# Films with (110) faces that contain chlorine screened for a prescribed ionisation energy

Among 12 films with (110) faces that contain chlorine, the one with an ionisation energy of 6.1 eV, within 0.1 eV, is sought. The ionisation energy is calculated with r2SCAN in VASP 6.6.1 for one candidate at a time. Earlier calculations provide the mean nearest-neighbour distance for each candidate. These values are collected below.

| candidate | crystal structure | film | mean nearest-neighbour distance (Å) |
|---|---|---|---|
| CaBrCl(110) | P2/m | 10.6 Å | 2.75 |
| TlCl(110) | rock salt | 11.2 Å | 3.10 |
| CuCl(110) | zinc blende | 7.5 Å | 2.22 |
| CsCl(110) | CsCl type | 11.2 Å | 3.54 |
| SrCaPCl(110) | P4/mmm | 6.1 Å | 2.88 |
| Rb2ICl(110) | P4/mmm | 14.6 Å | 3.48 |
| LiCl(110) | rock salt | 3.6 Å | 2.29 |
| Cs2SnCl6(110) | Fm-3m | 11.0 Å | 2.71 |
| CsTlICl(110) | P4mm | 13.7 Å | 3.16 |
| KCl(110) | rock salt | 8.8 Å | 3.06 |
| Na3BrCl2(110) | I4/mmm | 11.4 Å | 2.79 |
| Cs2NaInCl6(110) | Fm-3m | 14.8 Å | 2.76 |

Among films with (110) faces that contain chlorine, earlier results show that the ionisation energy is mostly lower where the mean nearest-neighbour distance is larger. The candidates are chosen with this in mind. The calculation of CaBrCl(110) is carried out first and gives 7.1 eV. This result is above the target, so a crystal with a larger mean nearest-neighbour distance is taken next: TlCl(110), whose mean nearest-neighbour distance is 3.10 Å. It gives 5.5 eV. From the last two results, a linear estimate points to a mean nearest-neighbour distance of roughly 2.97 Å. Among those left, KCl(110) is closest with 3.06 Å. It returns 6.1 eV. The search ends here, since this crystal reaches the target of 6.1 eV within the tolerance after three runs.